**YSc4N5 (Immm): in-plane stress against biaxial strain in the (001) plane**

YSc4N5 (Immm): which biaxial strain in the (001) plane gives an in-plane stress of −6.139 GPa, to within 1.000 GPa? Calculations with PBE in Quantum ESPRESSO should answer this. Only -3, -1.5, +1.5 and +3 % can be run, and nothing else is available.

First run at −3 %: −14.291 GPa. The result is too low, and more stretching needs more tensile stress. Moved to +1.5 % accordingly, which gives 6.123 GPa.

Drawing a straight line through the last two points puts the target near −1.2 %. The closest setting on offer is −1.5 %. Result: −6.780 GPa. This is close enough to −6.139 GPa, so the search ends here, after three runs.